Question: at which biaxial strain in the (100) plane does the minimum direct gap of KAg2PS4 (I-42m) reach 1.97 eV, within 0.01 eV? We answer this with PBE calculations in GPAW. The crystal structures were relaxed beforehand with PBEsol. Runs can be done at 0, +1, +2 and +3 % and nowhere else. Any answer has to come from one of these settings.

The first run, at 0 %, gives 1.83 eV. Run one sat at the edge of the available settings. The value it gave was too low. So the search can only move one way from here. Next up is +2 %, which gives 1.96 eV. This matches 1.97 eV within the tolerance. No further runs are needed.